Our task is to find, among 13 crystals of three elements, a crystal whose density is 7.2 g/cm³, within 0.2 g/cm³. Each candidate is calculated in turn with BLYP, using SIESTA.

For every candidate the mean atomic mass is known beforehand, and we list it below.

```json
[
  {"candidate": "TiTaSi2 (Cmmm)", "mean atomic mass (u)": 71.25},
  {"candidate": "Zn2SO (P-4m2)", "mean atomic mass (u)": 44.70},
  {"candidate": "CaCoO2 (P4/mmm)", "mean atomic mass (u)": 32.75},
  {"candidate": "SrNb2C2 (P2/m)", "mean atomic mass (u)": 59.49},
  {"candidate": "NbVO4 (Cmmm)", "mean atomic mass (u)": 34.64},
  {"candidate": "HfWO4 (P4/mmm)", "mean atomic mass (u)": 71.05},
  {"candidate": "ZrV2H4 (I4_1/a)", "mean atomic mass (u)": 28.16},
  {"candidate": "TaAgO3 (cubic perovskite)", "mean atomic mass (u)": 67.36},
  {"candidate": "SrZrO3 (I4/mcm)", "mean atomic mass (u)": 45.37},
  {"candidate": "LiScO2 (I4_1/amd)", "mean atomic mass (u)": 20.97},
  {"candidate": "Al3NiCu (P3m1)", "mean atomic mass (u)": 40.64},
  {"candidate": "Sr2HgSn (I4/mmm)", "mean atomic mass (u)": 123.64},
  {"candidate": "Zn5CdO6 (Cm)", "mean atomic mass (u)": 44.61}
]
```

A useful guide comes from earlier results for crystals of three elements. Those with a higher mean atomic mass mostly have a higher density, so we pick candidates with this in mind.

1. We begin with Zn2SO, for which the calculation gives 4.4 g/cm³.
2. The result is below the target. We therefore try TiTaSi2, with a higher mean atomic mass of 71.25 u, and obtain 7.3 g/cm³.

This crystal meets the requirement, which completes the search.